Question: at which biaxial strain in the (100) plane does the effective hole mass of HfPtS4 (P2/m) reach 0.688 mₑ, within 0.008 mₑ? We answer this with r2SCAN+D3(BJ) calculations in VASP. Only the settings -1.5, -0.75, 0, +0.75 and +1.5 % are available for runs.

The first run, at +1.5 %, gives 0.766 mₑ. The opening run used one end of the settings. Its value is above what we want. Only the settings on one side can help now. With 0 %, the result is 0.665 mₑ. The runs at 0 % and +1.5 % lie on either side of the target. A run at +0.75 %, between them, gives 0.706 mₑ. The target of 0.688 mₑ lies between the results for 0 % and +0.75 %. These two settings are neighbours. Neither result falls within the tolerance. The nearest is +0.75 %, at 0.706 mₑ. A linear estimate puts the matching setting at about +0.42 %.